Screening crystals of four elements by formation energy

Which of 12 crystals of four elements has a formation energy of -0.892 eV/atom, within 0.060 eV/atom? The formation energy is calculated for one candidate at a time, with PBEsol in VASP 6.6.1.

Below is the mean nearest-neighbour distance of each candidate, taken from earlier calculations.

```
candidate,structure,mean nearest-neighbour distance (Å)
CrNiBi2O6,P4mm,1.9751
Mo2AsPO,P2/m,2.0864
Li2TaNbSe6,P4/m,2.5914
PtSnTe2S2,Cm,2.5314
RbLaTa2O7,P4/mmm,2.1073
BaFe2SnO6,R3,2.0159
YTi2AlN4,P-42m,1.9888
CoNi12PdPt2,Fmm2,2.4634
GeSn3Se3S5,P1,2.5263
Sc2Al2As3N,I4/mmm,2.3195
Hf3Ti2Nb2C7,Imm2,2.2125
Zr2TiNbSi4,Pmmm,2.6239
```

For crystals of four elements, earlier results help. When the mean nearest-neighbour distance is larger, the formation energy is mostly higher as well. The choice follows this trend.

For PtSnTe2S2, the first candidate, the calculation gives -0.291 eV/atom. Above target, so the search turns to a smaller mean nearest-neighbour distance. Sc2Al2As3N has 2.3195 Å and gives -0.846 eV/atom. Close enough. This is the crystal with a result near -0.892 eV/atom, and no more candidates are needed.